## Search among films that contain vanadium for a target minimum direct gap

Among 11 films that contain vanadium, one with a minimum direct gap of 1.748 eV ± 0.090 eV is to be found. PBEsol calculations in GPAW are made for one candidate at a time. For reference, mean nearest-neighbour distance is listed below for all candidates, taken from calculations made earlier.

| candidate | crystal structure | film | mean nearest-neighbour distance (Å) |
|---|---|---|---|
| NbVO5(010) | Cm | 3.7 Å | 1.7336 |
| VGaC2(11-20) | R3m | 6.5 Å | 1.8754 |
| VNiTe4(010) | P2_1/m | 3.6 Å | 2.4687 |
| YVPb2O6(010) | Amm2 | 9.3 Å | 1.9701 |
| TaVO5(010) | P2_1/m | 7.4 Å | 1.7695 |
| VAlC2(11-20) | R3m | 9.8 Å | 1.8697 |
| VZn2BAs4(100) | I-4 | 5.3 Å | 2.2431 |
| VSbTe4(100) | Pmn2_1 | 3.6 Å | 2.5310 |
| LuVO4(001) | I4_1/a | 11.0 Å | 1.8062 |
| BiVO4(001) | I4_1/a | 8.7 Å | 1.8253 |
| YVO4(110) | I4_1/amd | 7.5 Å | 1.8010 |

The candidates were chosen with the help of a trend seen in earlier results for films that contain vanadium: where the mean nearest-neighbour distance is larger, the minimum direct gap is mostly smaller. For VGaC2(11-20), the first candidate, a minimum direct gap of 0.675 eV is calculated. With the result below the target, NbVO5(010) is calculated next, as its mean nearest-neighbour distance of 1.7336 Å is smaller. This yields 2.278 eV. Following a straight line through the last two results, a mean nearest-neighbour distance of about 1.7805 Å should fit. TaVO5(010), with 1.7695 Å, is the nearest remaining and gives 1.766 eV. The search is complete at this point. The crystal sought is this one, found after three runs.